**Selecting a crystal with a target maximum zone-centre phonon frequency without LO shift from crystals of three elements**

To identify a crystal with a maximum zone-centre phonon frequency without LO shift of 897 cm⁻¹ (tolerance 10 cm⁻¹) among 8 crystals of three elements, PBE calculations were run in the unnamed plane-wave code for one candidate at a time.

Earlier calculations had given the mean nearest-neighbour distance of every candidate. These values are collected in the following table.

| candidate | structure | mean nearest-neighbour distance (Å) |
|---|---|---|
| ZrTiO4 | Cmmm | 2.00 |
| NaLiO | I4/mmm | 2.03 |
| GaTlF4 | I-4m2 | 2.00 |
| MgNi3O4 | Pm-3n | 1.94 |
| SrWO4 | I4_1/a | 1.93 |
| MnPd2Ge | Heusler | 2.69 |
| MgHfSi | P6_3/mmc | 2.73 |
| Zr2Sn3O10 | Cmmm | 2.10 |

Candidates were selected using the trend found earlier for crystals of three elements: a larger mean nearest-neighbour distance mostly came with a lower maximum zone-centre phonon frequency without LO shift.

For MgNi3O4, the first crystal calculated, the result was 620 cm⁻¹. Since the value fell short of the target, the next candidate had a smaller mean nearest-neighbour distance. This was SrWO4 (1.93 Å), which gave 900 cm⁻¹. This crystal was therefore the one sought, and the search ended.